In this section I try to find which of 9 crystals of space group Cm has a band gap of 2.4 eV to within 0.1 eV, calculating the band gap of one candidate after another with PBE+D3(BJ) in Quantum ESPRESSO. The crystal structures used here had already been relaxed with PBEsol before these calculations were carried out.

The table below lists the known mean atomic mass of all the candidates.

```
candidate	mean atomic mass (u)
Zn2SeS	60.45
MgZn2Be2O5	25.31
AlIn5As2P4	72.90
CsRbK2Se6	77.04
AlGa2InO6	37.72
CsKSe3	81.78
AlGaIn2Se6	80.02
GaIn4As5	90.36
SnPI	92.19
```

Earlier results for crystals of space group Cm show that those with a higher mean atomic mass mostly have a smaller band gap, and this trend was used to guide the choice of candidates.

Starting with CsKSe3, the band gap comes out as 0.7 eV.

The result is too low, which points to a lower mean atomic mass. The next candidate is therefore AlGa2InO6, with a mean atomic mass of 37.72 u, and it gives 2.4 eV.

This is close enough to the target of 2.4 eV, so this crystal is the one that was sought, found after two runs.